The question addressed is which of 16 crystals of four elements reaches a mean nearest-neighbour distance of 2.0618 Å, within 0.0400 Å. The mean nearest-neighbour distance is obtained candidate by candidate from r2SCAN calculations in the unnamed code. For all candidates, the mean atomic mass is available in advance, as shown below.

```
candidate    structure  mean atomic mass (u)
Zn5CdSe2S4        P3m1                 60.46
AlGa2SbAs2        P3m1                 73.01
CsKNb2O6           R3m                 45.38
AuPtSnBi          P3m1                179.94
Ni6Ir2Si3Ge         Pm                 74.46
SrLaNb2O6        I-42m                 50.83
TaPb2BiO6       P4/mmm                 90.03
SrCaTi2O6         P4mm                 31.94
SiGeSn2O8         Cmmm                 38.84
Nb2Ge2SnC        I-4m2                 76.97
ZrHfSi2O8        I-4m2                 37.82
Ti4Ni3PdSi4         Pm                 48.86
Zr2Ge2TeO         P4mm                 78.55
Ca3Ag3As2P         P-6                 69.41
Li2CdCo6Si3       Cmmm                 47.01
HfTi3CN3         Pm-3m                 47.02
```

In earlier results for crystals of four elements, the crystals with a higher mean atomic mass mostly also have a larger mean nearest-neighbour distance. The search makes use of this.

The search begins with Li2CdCo6Si3, which gives 2.3747 Å. Since the result is too high, the search moves to a lower mean atomic mass. The candidate ZrHfSi2O8, whose mean atomic mass is 37.82 u, gives 1.7071 Å. The last two results, joined by a straight line, point to a mean atomic mass of about 42.70 u. Calculation for the nearest remaining candidate, CsKNb2O6 with 45.38 u, returns 2.0629 Å. It is thus the crystal that was sought, and the search ends here.